At which pressure does the lattice parameter a of SrCaO2 (R-3m) come to 3.469 Å, within 0.003 Å? Runs with rigid-ion Morse in LAMMPS were made to find out. Only the settings 0, 2, 4 and 6 GPa were available for the runs.

The search began at 0 GPa, which gave 3.494 Å.

The value so far was too high. Since pressure usually shortens the lattice parameters, the next run used 2 GPa, which gave 3.471 Å.

The value lay within the tolerance, which ended the search.